I ask which of 13 crystals that contain gallium has a band gap of 2.93 eV, within 0.09 eV, and calculate the band gap for one candidate at a time with PBEsol+D3(BJ) in GPAW 26.7.0. Before these calculations I relaxed the crystal structures with a different method, PBEsol.

I list the candidates with their mean atomic mass, which is known in advance.

```
candidate,structure,mean atomic mass (u)
Al3Ga2InP6,Cm,43.4
AlGa2In2As3P2,Cm,68.3
Ga5Sb3N2,C2,74.2
ZnGa2S4,I-4,47.6
Al3Ga2InAs6,Cm,65.4
Ga3AlN4,Cm,36.5
Al2GaSb2As,I-4m2,73.7
Ga2AsP,P-4m2,61.3
GaInO3,Cm,46.5
Al3Ga2InN6,Cm,34.9
GaAlN2,Cm,31.2
Li2GaInTe4,I-4,88.6
AlGa2InO6,R3,37.7
```

Among crystals that contain gallium, a higher mean atomic mass has mostly gone with a smaller band gap in earlier results. I let this guide which candidate to try.

1. A first calculation, for Al2GaSb2As, gives a band gap of 0.39 eV.
2. To bring the value up I take GaAlN2, whose mean atomic mass of 31.2 u is lower. It yields 2.99 eV.

This crystal fits 2.93 eV, and it ends the search after two runs.